This search concerns WMo2N3 (Cmc2_1). We want the pressure at which its lattice parameter a is 2.8056 Å, within 0.0010 Å. All runs use PBEsol in Quantum ESPRESSO 7.5. Only the settings 0, 2.5, 5, 7.5 and 10 GPa can be used for the runs.

The search starts at 0 GPa, with a result of 2.8252 Å. With 5 GPa we get 2.8119 Å. We chose this setting because the last value was too high and pressure usually shortens the lattice parameters. We draw a straight line through the last two results. It meets the target at about 7.4 GPa. We run at 7.5 GPa, the closest setting we have, and get 2.8056 Å. This lies within the tolerance. The search took three runs.